Goal: find the biaxial strain in the (0001) plane at which the mean nearest-neighbour distance of TiWSiC (R3m) reaches 2.244 Å, within 0.001 Å. Calculations with PBEsol in VASP 6.6.1 are used to answer this. Only -2.4, -1.2, 0, +1.2 and +2.4 % are available as settings for the runs.

At 0 %, the first calculation returns 2.236 Å. Current result is too low, and stretching a crystal usually moves its atoms apart. That points to +1.2 %, which comes out at 2.239 Å.

The target should fall at about +3.2 %, going by a straight line through the last two runs. +2.4 % is the nearest available choice and gives 2.244 Å. Done after three runs: +2.4 % gives 2.244 Å, close enough to 2.244 Å.